**Searching crystals of three elements for a wanted density**

Here is how I searched 9 crystals of three elements for a density of 7.409 g/cm³, within 0.300 g/cm³. The runs used r2SCAN in GPAW, one candidate at a time. Here are the candidates with their known mean atomic masses:

| candidate | structure | mean atomic mass (u) |
|---|---|---|
| LaPt3B | P6/mmm | 147 |
| LiScS2 | P3m1 | 29 |
| SrZrO3 | cubic perovskite | 45 |
| Ti3NbSi4 | Pmmm | 44 |
| LaAgO3 | cubic perovskite | 59 |
| HfPdPb | half-Heusler | 164 |
| ZrTi2C3 | P-3m1 | 37 |
| HgPbSe2 | R-3m | 141 |
| YTaO4 | Cmmm | 56 |

The choice follows a trend seen for crystals of three elements: where the mean atomic mass is higher, the density is mostly higher too.

First up was Ti3NbSi4. The result was 4.890 g/cm³.

That falls short. A crystal with a higher mean atomic mass should help, so I ran YTaO4, whose mean atomic mass is 56 u. It gave 6.987 g/cm³.

From the last two results, a linear estimate suggests a mean atomic mass of about 58 u. So I ran LaAgO3, whose mean atomic mass of 59 u is closest. That gave 7.293 g/cm³.

That matches 7.409 g/cm³ within the tolerance. This is the one. It took three runs.